# Matching a required band gap within a set of crystals of two elements

Among 9 crystals of two elements, a crystal with a band gap of 4.53 eV, within 0.10 eV, was sought. Candidates were calculated one after another using HSE06 in ABINIT 10.8.3.

For each candidate, the mean atomic mass was known beforehand:

```
candidate,structure,mean atomic mass (u)
ZnS,zinc blende,48.7
BAs,zinc blende,42.9
TlCl,CsCl type,119.9
TlI,CsCl type,165.6
KCl,rock salt,37.3
MgS,rock salt,28.2
AlN,zinc blende,20.5
SnS2,CdI2 type,60.9
BeS,zinc blende,20.5
```

Earlier results for crystals of two elements showed that those with a higher mean atomic mass mostly had a smaller band gap. This guided the choice of candidates.

Starting with ZnS, the result was 3.17 eV. Being too low, the value called for a crystal with a lower mean atomic mass. AlN, at 20.5 u, was chosen and gave 4.59 eV. This crystal was within the tolerance of the target, and the search ended after two runs.